## Determination of the biaxial strain in the (111) plane that gives CeO2 (fluorite) a specified minimum direct gap

The search concerns CeO2 (fluorite) and asks which biaxial strain in the (111) plane brings its minimum direct gap to 2.312 eV, within 0.006 eV. The answer is obtained from MS2 calculations in GPAW 26.7.0. The crystal structures had been relaxed with PBEsol beforehand. Calculations are available only at -2, -1, 0, +1 and +2 %.

The first run, at 0 %, gives 2.295 eV. Since the result falls short of the target and the direction of the dependence is not yet known, a further run follows at -2 %. The result there is 2.362 eV.

The target is now bracketed by the runs at -2 % and 0 %. A run at -1 %, between these two settings, gives 2.325 eV. The target of 2.312 eV lies between the results for -1 % and 0 %, which are neighbouring settings, but neither result is within the tolerance. The closer of the two is -1 %, with 2.325 eV. Linear interpolation between the two results reaches the target at about -0.6 %.